Screening of crystals that contain nitrogen for a target density

A density of 6.493 g/cm³, within 0.300 g/cm³, is the target for a search among 14 crystals that contain nitrogen. Each candidate is calculated in turn with PBEsol in VASP.

The table below lists the known mean atomic mass of each candidate.

| candidate | structure | mean atomic mass (u) |
|---|---|---|
| Sc3InN4 | R-3m | 38.21 |
| B5SbP2N2 | R3m | 26.58 |
| Zr4CN2 | I4/mmm | 57.85 |
| Ga4AsPN2 | I-42m | 51.60 |
| YAl2GaN4 | Pm | 33.58 |
| Ti4AlCoN2 | P-6m2 | 38.17 |
| YScAl2N4 | Pmmm | 30.48 |
| Hf3Ta2N5 | C2/m | 96.74 |
| Rb2Se3N2O3 | Pm | 48.39 |
| ZrTaNb5N7 | Cm | 59.63 |
| Lu2InN3 | I4/mmm | 84.46 |
| TaNb2CN2 | Imm2 | 67.80 |
| Nb2CN | P3m1 | 52.96 |
| InAlN2 | C2/m | 42.45 |

For crystals that contain nitrogen, earlier results indicate that the density is mostly higher where the mean atomic mass is higher. Candidates are chosen accordingly.

The density of Hf3Ta2N5, taken first, comes out as 14.646 g/cm³. With the result too high, InAlN2 is calculated next, as its mean atomic mass of 42.45 u is lower. The value obtained is 6.686 g/cm³. The target of 6.493 g/cm³ is met, so this is the crystal that was looked for.